Which of 15 crystals of space group Cm has a minimum direct gap of 0.848 eV, within 0.100 eV? The minimum direct gap is calculated with PBEsol in Quantum ESPRESSO 7.5, one candidate at a time.

The volume per atom of each candidate is known from earlier calculations, as listed below.

| candidate | volume per atom (Å³) |
|---|---|
| TaVMoO8 | 13.24 |
| Al4As3P | 22.25 |
| ScAl2GaN4 | 11.59 |
| Hf2TiGeO8 | 12.99 |
| Ge4SnTe5 | 27.08 |
| AlB3PN3 | 9.88 |
| YScAl4N6 | 11.94 |
| Al5GaP4N2 | 16.57 |
| Si5Ge | 21.94 |
| Cd4HgS5 | 24.95 |
| Sc4GaInN6 | 11.11 |
| Al2In3BN6 | 11.97 |
| Ga4SbAsP2 | 22.61 |
| LaYSc2O6 | 13.03 |
| Y2AlIn3N6 | 12.59 |

Guiding the choice is a trend from earlier results for crystals of space group Cm: those with a larger volume per atom mostly have a smaller minimum direct gap.

Starting with Y2AlIn3N6 gives 0.646 eV.

That is too low, so a crystal with a smaller volume per atom is next: ScAl2GaN4, whose volume per atom is 11.59 Å³. It gives 3.236 eV.

Since the result exceeds the target, Al2In3BN6 follows, with a larger volume per atom of 11.97 Å³, and yields 0.901 eV.

That matches the target of 0.848 eV, so this is the crystal the search was looking for. Total: three runs.